At which thickness of a film with (100) faces does the band gap of Sc2GeTe4 (I-4m2) reach 0.402 eV, within 0.010 eV? Calculations with PBEsol in CP2K answer this. Calculations can be run at 5.8, 8.7, 11.7 and 14.6 Å and at no other settings.

The search starts at 5.8 Å with a result of 0.646 eV. The value from the first run, made at an end of the range, is too high. The settings left all lie on one side. The next run uses 11.7 Å and yields 0.421 eV. Not far enough yet. The run at 14.6 Å, further in the same direction, gives 0.395 eV. That is close enough to 0.402 eV, and no further runs are made.